The question is which of 12 crystals with the cubic perovskite structure reaches a volume per atom of 34.6 Å³, with a tolerance of 0.9 Å³. Candidates are calculated individually with MS2 in VASP.

Known values of mean atomic mass for all candidates are listed here.

| candidate | mean atomic mass (u) |
|---|---|
| YAlRh3 | 84.9 |
| YGaRh3 | 93.5 |
| CsSnCl3 | 71.6 |
| LaAlO3 | 42.8 |
| AlGaO3 | 28.9 |
| CsCdBr3 | 97.0 |
| SrTiO3 | 36.7 |
| BaTiO3 | 46.6 |
| BaWO3 | 73.8 |
| SrSnO3 | 50.9 |
| CsGeCl3 | 62.4 |
| GeSnO3 | 47.9 |

The choice is guided by earlier results for crystals with the cubic perovskite structure: a larger volume per atom is mostly found where the mean atomic mass is higher.

The search starts with SrSnO3, which gives 13.5 Å³. The value falls short of the target, so the search moves to a higher mean atomic mass. CsCdBr3, at 97.0 u, gives 34.1 Å³. With this result the target of 34.6 Å³ is met, and the search stops after two runs.